For WMoN2 (Pmc2_1), the biaxial strain in the (100) plane giving an in-plane stress of 20.298 GPa within 2.000 GPa is located by calculations with PBEsol in the unnamed plane-wave code. Runs can be performed at -3, -1.5, +1.5 and +3 %, and at no other setting.

Starting at -1.5 %, the calculation returns -12.276 GPa. It is known that more stretching needs more tensile stress. As the value was too low, the search moved to +3 %, and the result was 20.955 GPa. This lies within the tolerance of the target value, and the search ends here.